## Which share of P replaced by Sb gives AlP (zinc blende) the wanted density

The target is a density of 3.0 g/cm³ for AlP (zinc blende), within 0.1 g/cm³, and the setting to find is the share of P replaced by Sb. The runs used PET-OMat-S in UPET. We can only run the calculations at 0, 25, 50, 75 and 100 %.

At 100 %, the first run gives 4.1 g/cm³. With the first run at the limit of the range giving a value that was too high, every remaining setting lies on one side of it. Next in line was 75 %, which gave 3.8 g/cm³.

From a straight line through the last two points, the target falls at about 8 %. At 0 %, the nearest setting, the result is 2.3 g/cm³. A linear estimate through the last two runs gives about 35 %. 25 % is the nearest setting there, with 2.9 g/cm³. The result is within the tolerance. The search is finished after four runs.